## Finding the biaxial strain in its plane that gives Hf3TiS8 (single layer) a target band gap

For Hf3TiS8 (single layer), we search for the biaxial strain in its plane that gives a band gap of 0.390 eV within 0.020 eV, using PBE in GPAW. The crystal structures come from an earlier relaxation with PBEsol. A run is possible at -2, -1, 0, +1 and +2 %, and at no setting in between or beyond.

At -1 %, the first calculation yields 0.481 eV.

Too high, but one run leaves the direction unknown. We therefore run at 0 %, which yields 0.575 eV.

The last two runs, joined by a straight line, point to about -2.0 %. The closest available setting, -2 %, gives 0.376 eV.

With this result inside the tolerance, the search is complete.

All runs mentioned above appear in the table below, from first to last.

| strain (%) | band gap (eV) |
|---|---|
| -1 | 0.481 |
| 0 | 0.575 |
| -2 | 0.376 |